**Picking a crystal by its maximum atomic spin moment from films that contain copper**

Here the search runs over crystals, not settings: 8 films that contain copper, each calculated in turn with LDA in VASP 6.6.1, until one has a maximum atomic spin moment of 0.52 μB within 0.05 μB. The structures themselves were relaxed with PBEsol, not with the method used for the values.

We start from the density of states near the Fermi level values of the candidates, which come from earlier calculations:

```
candidate,crystal structure,film,DOS within 0.2 eV of the Fermi level (states/eV per atom)
CoCu2(001),I4/mmm,5.5 Å,1.0
Ni3Cu2O5(001),–,"10 Å, Cu at the surface",0.7
AlCoCu(110),half-Heusler,9.7 Å,0.8
NiCu(110),P4/mmm,3.5 Å,1.9
CoCu(11-20),R-3m,8.6 Å,1.1
Al2CoCu(110),P4/mmm,8.1 Å,0.6
CoCuAg2(110),P4mm,7.7 Å,0.9
AlCoCuW(110),P4mm,7.9 Å,0.9
```

We can use a trend from earlier results: in films that contain copper, a higher density of states near the Fermi level usually comes with a larger maximum atomic spin moment.

The first candidate is CoCu(11-20), with a maximum atomic spin moment of 1.71 μB. To come down, we choose Al2CoCu(110), whose density of states near the Fermi level is lower, at 0.6 states/eV per atom. Its result is 0.00 μB. Draw a straight line through the last two results: it reaches the target at a density of states near the Fermi level of about 0.8 states/eV per atom. Among those left, AlCoCu(110) with 0.8 states/eV per atom is nearest. Its result is 0.55 μB. That matches 0.52 μB closely enough, and we have found our crystal.